At what biaxial strain in the (001) plane does the volume per atom of ScCuTeO (Pmm2) reach 17.823 Å³, within 0.030 Å³? Calculations with PBEsol in GPAW were used to find out. Bear in mind that we can only look at 0, +1, +2 and +3 %, since those are the settings for which runs can be done here.

Starting from 0 %, the first result is 17.624 Å³. The value so far is too low. Since stretching a crystal usually gives it more volume, the next setting to try is +2 %, which gives 17.995 Å³. A straight-line estimate through the last two runs lands at about +1.1 %. Since +1 % is the nearest available setting, that was run next, giving 17.812 Å³. That meets the target within the tolerance, which ends the search after three runs.

Each run discussed above appears in the table below, in the order it was performed.

```
strain (%),volume per atom (Å³)
0,17.624
2,17.995
1,17.812
```